Search over biaxial strain in the (110) plane for a wanted mean nearest-neighbour distance in GaAl3N4 (P-4m2)

Goal: the biaxial strain in the (110) plane at which GaAl3N4 (P-4m2) has a mean nearest-neighbour distance of 1.909 Å, within 0.001 Å. Calculations with CHGNet 0.3.0 in the chgnet package. Only -3.6, -2.4, -1.2 and 0 % are available as settings.

Start at 0 %, giving 1.912 Å.

Value too high. Because stretching a crystal usually moves its atoms apart, the search moves to -1.2 %. Result: 1.909 Å.

This is within tolerance, and the search ends after two runs.